The aim is to find, among 9 films that contain zirconium, a crystal with an ionisation energy of 7.599 eV, to within 0.090 eV. Each candidate is calculated in turn with PBE0@PBE in GPAW. Structures had been relaxed with PBEsol prior to these runs. The table below lists the band gap of every candidate, taken from earlier calculations.

| candidate | crystal structure | film | band gap (eV) |
|---|---|---|---|
| ZrHfO4(100) | Pmmn | 3.6 Å | 6.24 |
| Zr4HfO10(100) | I4/m | 8.0 Å | 3.13 |
| Ca2ZrSnS6(010) | P2_1/c | 10.5 Å | 2.52 |
| ZrSiC2(11-20) | P3m1 | 6.6 Å | 1.54 |
| ZrO2(010) | Pnma | 6.8 Å | 6.08 |
| ZrS2(010) | P2_1/c | 6.3 Å | 2.49 |
| Zr3Se2O4(001) | – | 8 Å, Se at the surface | 2.57 |
| Zr3S2O4(100) | – | 8 Å, S at the surface | 3.23 |
| ZrGeSeO3(001) | – | 10 Å, Se at the surface | 2.00 |

For films that contain zirconium, earlier results show band gap and ionisation energy mostly rising together: a larger band gap usually means a higher ionisation energy. I pick candidates accordingly.

My first run is for ZrO2(010). The ionisation energy is 7.307 eV.

The result is below the target. Next is ZrHfO4(100), whose band gap is larger at 6.24 eV. It gives 7.651 eV.

The result is close enough to 7.599 eV. I take this crystal as the answer.